# Matching a target minimum direct gap within a set of crystals that contain boron

Calculations with r2SCAN+D3(BJ), performed in VASP 6.6.1 for one candidate at a time, are used to find which of 11 crystals that contain boron has a minimum direct gap of 1.395 eV to within 0.100 eV.

Values of the formation energy from earlier calculations are listed below for all candidates.

| candidate | formation energy (eV/atom) |
|---|---|
| GaB5N6 (P-62m) | −1.09 |
| B4AsN3 (P-6m2) | 0.13 |
| GaBN2 (Pmm2) | −0.57 |
| AlGa2BAs4 (Pmm2) | 0.25 |
| InB3PN3 (Pmm2) | −0.16 |
| B2AsN (Amm2) | 0.06 |
| InBPN (P-6m2) | 0.28 |
| B2PN (Cmm2) | −0.32 |
| AlBPN (P-6m2) | −0.59 |
| ScB5N6 (P-62m) | −1.13 |
| InBN2 (Pmm2) | −0.06 |

The choice of candidates is guided by earlier results for crystals that contain boron, in which a higher formation energy mostly accompanies a smaller minimum direct gap.

1. The first candidate is ScB5N6, with a calculated minimum direct gap of 2.818 eV.
2. The value is above the target. A higher formation energy is therefore sought, and GaBN2 (−0.57 eV/atom) is calculated next, giving 2.347 eV.
3. Since the result is too high, the search moves to a higher formation energy. The candidate InB3PN3, whose formation energy is −0.16 eV/atom, gives 0.463 eV.
4. The last two results, joined by a straight line, point to a formation energy of about −0.36 eV/atom. Calculation for the nearest remaining candidate, B2PN with −0.32 eV/atom, returns 1.239 eV.

No untried candidate has a formation energy between −0.57 eV/atom and −0.32 eV/atom, which is the range indicated by the results so far and by the rule guiding the search. The search is therefore closed after four runs. The closest result was 1.239 eV, for B2PN.